**What number of layers brings WS2 (R3m) to the wanted minimum direct gap**

The task is to find the number of layers at which WS2 (R3m) has a minimum direct gap of 1.85 eV, to within 0.01 eV. The minimum direct gap is calculated with r2SCAN+rVV10 in VASP. Before these calculations, the structures had been relaxed with r2SCAN+D3(BJ). Only the settings 1, 2, 3 and 4 layers are available for the runs, so the answer has to be one of these.

The search begins with a run at 1 layer, which gives 1.97 eV.

Next comes 3 layers, which gives 1.85 eV. It is chosen because the first run, made at the extreme setting, gave a value that was too high, so only settings on the opposite side are left to try.

This meets the target of 1.85 eV within the tolerance, and the search ends.